This search varies the strain along [100] under uniaxial stress for TaRu (P4/mmm). The target density is 14.900 g/cm³, within 0.006 g/cm³. Each run is a calculation with WC in SIESTA 5.4.2. Runs are possible only at 0, +1.2, +2.4 and +3.6 %.

Run 1 is at 0 %. It gives 14.993 g/cm³. The value so far is too high. Since stretching a crystal usually lowers its density, the next setting is +2.4 %. It gives 14.901 g/cm³. This is within the tolerance. The search ends.